# A wanted volume per atom for Zn2HgSn3P6 (P-4m2): finding the right biaxial strain in the (110) plane

At which biaxial strain in the (110) plane does the volume per atom of Zn2HgSn3P6 (P-4m2) come to 24.69 Å³, within 0.05 Å³? This is found out here by a series of calculations with PBE, carried out in VASP. It should be kept in mind that runs are possible at -2, -1, 0, +1 and +2 % and at no other settings.

At 0 %, the first run gives 24.22 Å³. So far the result is too low. It is known that stretching a crystal usually gives it more volume. Accordingly, +1 % is tried next, and 24.45 Å³ is obtained. If a straight line is drawn through the last two results, the target is reached at about +2.0 %. The run is made at the nearest available setting, +2 %, and gives 24.68 Å³. The required accuracy has been reached, and the search is finished with three runs.